Here the goal is a mean nearest-neighbour distance of 1.2019 Å for MgZnH4O4 (P2/m), within 0.0006 Å, and the setting to vary is biaxial strain in the (100) plane. All runs use MACE-MPA-0+D3(BJ) in MACE. As for the grid, it covers -2.4, -1.2, 0, +1.2 and +2.4 % and nothing in between, since no other settings could be run.

At 0 %, the first calculation comes out at 1.2003 Å.
Given that stretching a crystal usually moves its atoms apart and that the result is too low, +1.2 % is next. That run returned 1.2032 Å.
No setting hits the target. The target of 1.2019 Å lies between the results for 0 % and +1.2 %, two neighbouring settings, but neither is within tolerance. The closest is +1.2 % at 1.2032 Å, and a straight line between the two results reaches the target at about +0.7 %.